## Finding a crystal with a given volume per atom among crystals of two elements

Which of 10 crystals of two elements has a volume per atom of 28.2 Å³, within 0.6 Å³? We calculated the volume per atom with rVV10 in the unnamed plane-wave code, one candidate at a time.

The table gives the mean atomic mass, known beforehand for all candidates.

```
candidate,mean atomic mass (u)
Se2C (Pa-3),57
Sb3As (Cm),110
SiTe2 (Ibam),94
PdSe2 (P6_3/mmc),88
CBr4 (C2/c),66
H5C7 (P2_1),7
GeTe (Ibam),100
PtS2 (P6_3/mmc),86
CS2 (Pa-3),25
MoSe3 (P2_1/m),83
```

We guided the choice by a trend seen in earlier results for crystals of two elements. Those with a higher mean atomic mass mostly show a larger volume per atom.

GeTe was calculated first. It gives 37.3 Å³.

The result exceeds the target. CBr4, with its lower mean atomic mass of 66 u, gives 28.5 Å³.

Its value matches 28.2 Å³ within the tolerance, so this crystal is the one we looked for.